**A search over crystals that contain indium for a target effective hole mass**

We have 14 crystals that contain indium. We want one with an effective hole mass of 0.460 mₑ, give or take 0.020 mₑ. Each candidate is calculated separately with LDA in VASP. The structures were relaxed beforehand. That was done with PBEsol. Here is the band gap of each candidate. We know these from earlier calculations.

| candidate | structure | band gap (eV) |
|---|---|---|
| ScInN2 | P3m1 | 1.06 |
| Ga4InP5 | R3m | 1.01 |
| InAlSb2 | P3m1 | 0.32 |
| AlIn2AsP2 | P3m1 | 0.56 |
| Sc3In2N5 | Immm | 1.01 |
| Al3InAs3P | Pm | 1.00 |
| AlGa4InP6 | R3 | 1.16 |
| ScGaInN3 | P3m1 | 1.48 |
| GaIn6P7 | R3m | 0.36 |
| AlInCdTe4 | I-4 | 1.10 |
| ScInN2 | P-4m2 | 1.28 |
| AlGa2In2P5 | Imm2 | 1.14 |
| ScInN2 | P2/m | 1.48 |
| AlGaInP3 | C222_1 | 1.44 |

Here is a rule of thumb for crystals that contain indium. When the band gap is larger, the effective hole mass is mostly larger, too. Earlier results support this, and we use it to choose. First up is InAlSb2, which gives 0.068 mₑ. Below target. We go to Al3InAs3P, with its larger band gap of 1.00 eV, and get 0.221 mₑ. The result is too low, so the next band gap should be larger. ScInN2 (P-4m2) has 1.28 eV. It gives 1.108 mₑ. That is too high. So we want a crystal whose band gap is smaller. We take Ga4InP5, with a band gap of 1.01 eV. It gives 0.238 mₑ. We fell short. So we pick AlGa4InP6, which has a larger band gap of 1.16 eV. The result is 0.262 mₑ. Here is where the search ends. The results so far, together with the rule we searched by, put the wanted crystal at a band gap between 1.16 eV and 1.28 eV. None of the untried candidates falls in that window. The closest we got was AlGa4InP6, at 0.262 mₑ. That took five runs in total.